**Search over the biaxial strain in its plane for a target minimum optical phonon frequency in NbSeS (single layer)**

We determine the biaxial strain in its plane at which the minimum optical phonon frequency of NbSeS (single layer) reaches 155 cm⁻¹ within 1 cm⁻¹, using r2SCAN calculations in VASP. Calculations are available only at the following settings: 0, +1, +2 and +3 %.

Starting at 0 %, the calculation returns 159 cm⁻¹. An extreme setting was tried first. Its result was too high, which leaves only the settings on one side of it. Of these, +1 % is run next and gives 155 cm⁻¹. With this result inside the tolerance, the search concludes after two runs.